Searching crystals that contain nitrogen for a target elastic constant C44

The elastic constant C44 of 14 crystals that contain nitrogen is not yet known. One with 93.74 GPa, within 6.00 GPa, is wanted. They are calculated one at a time with GFN1-xTB in tblite 0.8.0.

For each candidate, the volume per atom is already known from earlier calculations. The values follow.

| candidate | structure | volume per atom (Å³) |
|---|---|---|
| In4AsP2N | R3m | 24.4 |
| AlB4As4N | R3m | 12.8 |
| B4As2PN | P-42m | 10.9 |
| Ti3V2CN4 | R-3m | 8.5 |
| TiN | rock salt | 9.2 |
| BN | wurtzite | 5.9 |
| In5P4N | R3m | 24.8 |
| ScIn5N6 | P31m | 14.6 |
| Si5PbN8 | I-4 | 11.3 |
| Al8As4P3N | R3m | 20.3 |
| HfSi5N8 | F-43m | 9.7 |
| HfTiV2C2N2 | P4/mmm | 9.4 |
| B4As2PN | R3m | 11.1 |
| GaB4P2N3 | R3m | 9.7 |

Earlier results for crystals that contain nitrogen show that a larger volume per atom mostly goes with a lower elastic constant C44. This guides the choice among the candidates.

The first calculation, for B4As2PN (R3m), gives 116.86 GPa.

The result lies above the target. Next is AlB4As4N, with a larger volume per atom of 12.8 Å³. It gives 77.49 GPa.

By a straight line through the last two results, the target lies near a volume per atom of 12.1 Å³. Si5PbN8 comes closest among the rest (11.3 Å³) and gives 97.00 GPa.

This crystal matches the target. The search ends after three runs.